Setting the minimum direct gap of Na2S (antifluorite) by pressure

The aim here is to find the pressure at which Na2S (antifluorite) has a minimum direct gap of 2.941 eV, give or take 0.030 eV. Each run uses PBEsol in Quantum ESPRESSO 7.5. Runs can be done only at 0, 1.5, 3 and 6 GPa, and at no other settings.

The search opens with a run at 0 GPa. The result is 2.414 eV. Run one used an extreme setting, and its value was too low. That leaves settings on one side only, and 1.5 GPa comes next, giving 2.565 eV. By a linear estimate from the last two points, the target sits at about 5.2 GPa. The run at 6 GPa, the closest available, gives 2.927 eV. That is within tolerance of the target, so the search stops here after three runs.